We want to know at which biaxial strain in the (0001) plane the strain normal to the plane of TiSiC2 (R3m) comes to -0.42 %, allowing 0.08 % either way. PBEsol calculations in VASP will tell us. You can only run the calculation at the following settings: -1.5, -0.75, +0.75 and +1.5 %.

Our first run is at -0.75 %. The result is 0.41 %. At this point the result is too high, and a crystal that is stretched in a plane usually gets thinner across it. The search therefore continues with +1.5 %, which yields -0.82 %. A linear estimate based on the last two runs points to about +0.77 %. We take the nearest available setting, +0.75 %, which gives -0.41 %. The result is within the tolerance, and the search is finished after three runs.